I have 11 crystals that contain rubidium to choose from, and I want one with a band gap of 3.297 eV within 0.200 eV. I compute the band gap for one candidate at a time, with HSE06@PBE in GPAW. I did not relax the structures in this step. They come from an earlier relaxation with PBEsol. The following table lists the known mean atomic mass for each candidate.

| candidate | structure | mean atomic mass (u) |
|---|---|---|
| RbInBrCl | P4mm | 78.9 |
| Rb4ClF3 | Pm-3m | 54.3 |
| RbAgB2F8 | Amm2 | 30.6 |
| RbSnCl3 | P2_1/m | 62.1 |
| Rb2LiInCl6 | P4/mmm | 50.5 |
| Rb2KAuO | P4/mmm | 84.6 |
| RbCl | rock salt | 60.5 |
| RbYO2 | R-3m | 51.6 |
| CsRbGe2I6 | P4/mmm | 112.5 |
| Rb2SnCl6 | Fm-3m | 55.8 |
| Rb2PtH6 | Fm-3m | 41.3 |

I used a trend from earlier results for crystals that contain rubidium. Those with a higher mean atomic mass mostly have a smaller band gap.

The first candidate is Rb2SnCl6, with a band gap of 3.830 eV. The value is above the target. I therefore chose RbCl, with its higher mean atomic mass of 60.5 u, and got 6.333 eV. The result for RbCl moved away from the target, against the rule of thumb, so the mean atomic mass is not all that counts. I continue the search. Since the result is too high, I moved to Rb2KAuO, whose mean atomic mass is higher at 84.6 u. The result is 1.498 eV. A straight line through the last two results puts the target at a mean atomic mass of about 75.6 u. Of the remaining candidates, RbInBrCl comes nearest (78.9 u), and it gives 3.317 eV. I therefore ended the search here, since this is the crystal I set out to find.